A hunt through films that contain calcium for a given ionisation energy

The search covers 11 films that contain calcium. The goal is an ionisation energy of 9.1 eV, within 0.2 eV. One by one, candidates get an HSE06@PBE calculation in GPAW 26.7.0. Before these calculations, the structures had been relaxed with PBEsol.

Earlier calculations give the band gap of each candidate. The table lists them.

```
candidate        crystal structure                   film  band gap (eV)
CaSb2O6(11-20)               P-31m                  5.3 Å          3.595
CaCdS2O8(010)                 Amm2                  3.5 Å          5.088
CaHgF4(100)                   Cmmm                 10.9 Å          3.861
Ca3In2As4(001)                Pnnm                  8.7 Å          0.920
Ca4SbPO(100)                  I4mm                  9.1 Å          0.713
SrCa2F6(10-10)               P-3m1                 10.2 Å          7.831
CaCd2Sb2(10-11)              P-3m1                  7.1 Å          1.399
Rb2CaH4(001)                I4/mmm                  7.3 Å          4.043
CaMgS2(11-20)                 R-3m                  7.7 Å          3.309
SrCaSi(010)                   Pnma                  9.8 Å          0.689
CaMoO4(001)                      –  8 Å, O at the surface          5.222
```

Earlier results for films that contain calcium show a pattern. Those with a larger band gap mostly have a higher ionisation energy. This guides the choice of the next candidate.

1. The search begins with CaSb2O6(11-20). The calculation gives 8.6 eV.
2. The result is below the target. We turn to a crystal with a larger band gap: Rb2CaH4(001), at 4.043 eV. Its result is 4.7 eV.
3. Against expectation, Rb2CaH4(001) moved the value away from the target. The band gap is only part of the story. We keep looking. To bring the value up, we need a larger band gap. SrCa2F6(10-10) has 7.831 eV and gives 9.0 eV.

That matches the target of 9.1 eV. The search ends here, after three runs.